Which of these 16 sheets that contain antimony has an energy above the bulk of 0.633 J/m², to within 0.010 J/m²? We work through them one at a time with PBE+D3(BJ) in GPAW. From earlier calculations we already know the layer spacing of every candidate. Here they are:

| candidate | form | layer spacing (Å) |
|---|---|---|
| HfSbCl | 2 layers | 7.5812 |
| InSb3Te3Se3 | 2 layers | 9.6434 |
| NbSbSe4 | 2 layers | 5.8710 |
| SbI3 | 3 layers | 6.8506 |
| LiSbSe2 | 2 layers | 11.6153 |
| BiSb3Te2Se4 | 2 layers | 9.6276 |
| Bi2Sb2Te2Se3S | 2 layers | 9.6289 |
| GeSnSb4Te8 | 2 layers | 13.7236 |
| SrSbSe2F | 2 layers | 14.2768 |
| VSbC2 | 2 layers | 6.9100 |
| Bi2SbAsTe5Se | 2 layers | 9.8939 |
| AgSbP2Se6 | 2 layers | 6.6225 |
| InSb3Te5Se | 2 layers | 9.8380 |
| SbBrO | 2 layers | 8.2493 |
| BiSb3Te3Se3 | 2 layers | 9.7951 |
| Sb2As2Te5Se | 2 layers | 9.7283 |

Earlier results for sheets that contain antimony show that those with a larger layer spacing mostly have a higher energy above the bulk. We use this to guide the choice among the candidates.

First up is Sb2As2Te5Se, with a result of 0.483 J/m². Since we fell short, we look for a larger layer spacing. GeSnSb4Te8, at 13.7236 Å, gives 0.516 J/m². Too low. The next candidate is SrSbSe2F, with a larger layer spacing of 14.2768 Å, and it gives 0.626 J/m². This is close enough to the target of 0.633 J/m², and the search ends with this crystal after three runs.